The biaxial strain in the (0001) plane at which the density of CuPt (R-3m) attains 15.68 g/cm³, to within 0.02 g/cm³, is to be determined. For this purpose, calculations are carried out with r2SCAN using VASP. The settings open to calculation are restricted to -1, -0.5, 0, +0.5 and +1 %.

The first run, at 0 %, gives 15.73 g/cm³. Because the current result is too high and stretching a crystal usually lowers its density, the search proceeds to +1 %. The value found there is 15.55 g/cm³. A linear estimate from the last two runs places the target at about +0.28 %. The run is therefore made at +0.5 %, the nearest available setting, and yields 15.64 g/cm³. The target of 15.68 g/cm³ lies between the results for the neighbouring settings 0 % and +0.5 %, but neither result falls within the tolerance. The closest is obtained at +0.5 %, with 15.64 g/cm³. A linear interpolation between the two results reaches the target at about +0.28 %.